# Picking a crystal by its density from crystals that contain silicon

I look among 11 crystals that contain silicon for one with a density of 6.7 g/cm³, within 0.2 g/cm³. Each candidate is calculated separately with PBE in VASP.

The following table gives the known mean atomic mass of every candidate.

| candidate | mean atomic mass (u) |
|---|---|
| TiMoSi2Ge2 (F222) | 57.5 |
| Nb3Co2NiSi3 (P3m1) | 59.9 |
| Sc2HfSiO7 (Cm) | 37.1 |
| Si3Ge3N8 (Cc) | 29.6 |
| SiGeSN2 (Cm) | 32.2 |
| SiGe3Sn2 (Cm) | 80.6 |
| HfMo2SiC2 (P3m1) | 70.4 |
| Si7C3 (R3m) | 23.3 |
| Co3Ni2Si10 (R-3m) | 38.3 |
| HfNiSi2 (Pmma) | 73.3 |
| CaZrPd6Si4 (P6/mmm) | 73.5 |

For crystals that contain silicon, a higher mean atomic mass has mostly gone with a higher density in earlier results, and this guides my choice.

Starting with CaZrPd6Si4, I find 7.3 g/cm³.

I need a lower value, so I go to a crystal with a lower mean atomic mass. For HfMo2SiC2, with 70.4 u, I get 8.9 g/cm³.

The result for HfMo2SiC2 moved away from the target, against the rule of thumb, so mean atomic mass is not all that counts. I continue the search. Since the value is too high, I move to Sc2HfSiO7, whose mean atomic mass is lower at 37.1 u. The result is 4.6 g/cm³.

The last two results, joined by a straight line, point to a mean atomic mass of about 53.4 u. I pick TiMoSi2Ge2, the nearest remaining candidate with 57.5 u, which gives 6.4 g/cm³.

I draw a straight line through the last two points and read off a mean atomic mass of about 60.9 u. Among those left, Nb3Co2NiSi3 (59.9 u) is nearest, and I get 6.6 g/cm³.

With this result I have found the crystal I was looking for.